# Step by step: choosing the biaxial strain in the (0001) plane for a wanted minimum optical phonon frequency in LiScS2 (R-3m)

Suppose we need the minimum optical phonon frequency of LiScS2 (R-3m) to be 202 cm⁻¹, to within 1 cm⁻¹. At which biaxial strain in the (0001) plane does that happen? Calculations with PBEsol in the unnamed code can tell us. Before you choose, check which settings are available. The calculations exist only for -3, -2, -1 and 0 %.

The first calculation, at 0 %, gives 193 cm⁻¹.

The first run already used a setting at the end of the range, and its value came out too low. That leaves only the settings on one side of it, so the next run uses -2 %. It gives 202 cm⁻¹.

Since this lies within the tolerance, no further runs are needed.